The pressure at which Sc4S3O3 (P2/m) reaches a chosen volume per atom

At which pressure does the volume per atom of Sc4S3O3 (P2/m) reach 13.284 Å³, within 0.100 Å³? Calculations with PBEsol in the unnamed code answer this. The available settings are 0, 4, 8, 12 and 16 GPa, and no other values can be run.

At 8 GPa, the first calculation gives 14.232 Å³. The value so far is too high. Since pressure lowers the volume per atom, the next setting to try is 12 GPa, which gives 13.815 Å³. From a straight line through the two latest points, the target should be near 17.1 GPa. At 16 GPa, the nearest possible setting, we get 13.221 Å³. The search is therefore complete after three runs, with the result within the tolerance.